### Selection of sheets that contain phosphorus by ionisation energy

This memo describes a search among 12 sheets that contain phosphorus for one with an ionisation energy of 5.353 eV, within 0.050 eV. Candidates are calculated one by one with PBE+D3(BJ) in GPAW 26.7.0. Earlier calculations provide the mean nearest-neighbour distance for each candidate. These values are given in the following table.

```
candidate	form	mean nearest-neighbour distance (Å)
SiGe2P3	2 layers	2.32
Ge2AsP	single layer	2.40
AsP	single layer	2.30
B4PN3	2 layers	1.51
SbPO4	2 layers	1.63
GeP	single layer	2.36
Pd3P2S8	2 layers	2.12
ZnPS3	2 layers	2.14
SiGe5P6	single layer	2.33
ScAgP2S6	2 layers	2.16
Bi2PICl2	single layer	2.74
AgSbP2Se6	single layer	2.34
```

Previous results for sheets that contain phosphorus suggest that a larger mean nearest-neighbour distance is mostly accompanied by a lower ionisation energy. The next candidate is chosen on this basis.

A first calculation, for SiGe5P6, gives 5.659 eV. To lower the result, the next crystal has a larger mean nearest-neighbour distance: Ge2AsP, at 2.40 Å. Its calculation gives 5.400 eV. This crystal meets the target of 5.353 eV within the tolerance and is the one sought.